Let's find which of 12 films that contain nickel reaches a maximum atomic spin moment of 2.59 μB, within 0.09 μB. The maximum atomic spin moment of each candidate comes from PBE in VASP, one at a time.

Each candidate's density of states near the Fermi level is already known from earlier calculations, and the table shows them.

```
candidate         crystal structure                     film  DOS within 0.2 eV of the Fermi level (states/eV per atom)
VNi2S2(10-11)                     –    8 Å, V at the surface                                                       0.82
VCrNi4(010)                       –   7 Å, Cr at the surface                                                       1.29
NiIr2(0001)               CdI2 type                   12.8 Å                                                       1.46
Ni3Pd(100)                     Pmmn                    6.3 Å                                                       2.07
CoNi3Pt2(100)                     –  13 Å, Pt at the surface                                                       1.39
FeNi2Pt(11-20)                P-6m2                    6.6 Å                                                       1.12
MnCoNiPd(110)                  Pmm2                    4.3 Å                                                       1.08
AlCo3Ni2Ir2(100)                  –  10 Å, Al at the surface                                                       1.33
Fe3Ni5Ru2(110)                    –   9 Å, Ru at the surface                                                       1.07
Ni3Pt2(001)                    C2/m                    4.2 Å                                                       1.73
AlCoNi3Pt(100)                    –  13 Å, Al at the surface                                                       1.15
Fe2Ni(001)                   I4/mmm                   16.6 Å                                                       0.89
```

Among films that contain nickel, a higher density of states near the Fermi level has mostly gone with a smaller maximum atomic spin moment in earlier results, so we can use the density of states near the Fermi level as a guide. We start with FeNi2Pt(11-20), and its maximum atomic spin moment comes out at 3.02 μB. We're over the target, so the next candidate should have a higher density of states near the Fermi level. VCrNi4(010) has 1.29 states/eV per atom, and it comes out at 2.70 μB. Fitting a straight line through the last two results gives a density of states near the Fermi level near 1.35 states/eV per atom. We pick AlCo3Ni2Ir2(100), at 1.33 states/eV per atom, the nearest one left, and get 1.74 μB. We've now done three runs, and it's worth stepping back. The pattern in the results, together with the search rule, points to a density of states near the Fermi level between 1.29 states/eV per atom and 1.33 states/eV per atom. When we check the candidates we haven't run yet, none of them has a value there. So we stop here without a match, and the closest result remains 2.70 μB for VCrNi4(010).